Locating a desired band gap among crystals that contain sulfur

The aim was to identify which of 15 crystals that contain sulfur had a band gap of 1.8 eV within 0.1 eV. Candidates were calculated one after the other with r2SCAN in GPAW 26.7.0.

Prior calculations supplied the formation energy for the candidates, which is tabulated as follows.

| candidate | formation energy (eV/atom) |
|---|---|
| Hf3SnS8 (R-3m) | -1.461 |
| BeCuS2 (P-4m2) | -0.707 |
| Zn4Hg2Te4SeS (C2) | -0.494 |
| Ga2TeS (P4/mmm) | -0.277 |
| ScCdSbS (R3m) | -0.784 |
| Ba2TiNbS6 (P-3m1) | -1.882 |
| MgSc2S4 (spinel) | -2.104 |
| HfZnCu2S4 (I-4) | -0.969 |
| Sn6SeS5 (P2/m) | -0.405 |
| Zr3TiS2O6 (Pm) | -3.043 |
| CsRbPt3S4 (Cmcm) | -0.894 |
| GaInS3 (C2/m) | -0.791 |
| BaMoS4 (I4_1/a) | -1.220 |
| Zn4Se3S (P3m1) | -0.879 |
| HfSnTe2S2 (Imma) | -0.760 |

Candidates were chosen according to earlier findings for crystals that contain sulfur, in which a higher formation energy mostly accompanied a smaller band gap.

For GaInS3, calculated first, the band gap came out as 1.3 eV. Since the value fell short of the target, the next candidate was chosen with a lower formation energy. The calculation for BaMoS4 (-1.220 eV/atom) yielded 1.3 eV. To raise the result, we selected Hf3SnS8, whose formation energy of -1.461 eV/atom was lower, and obtained 0.3 eV. The value for Hf3SnS8 did not follow the rule of thumb and lay further from the target. The formation energy alone thus did not decide the outcome, and the search proceeded. Since the value fell short of the target, the next candidate was chosen with a lower formation energy. The calculation for Zr3TiS2O6 (-3.043 eV/atom) yielded 1.9 eV. The search among crystals ended here, as this candidate matched the target within the tolerance.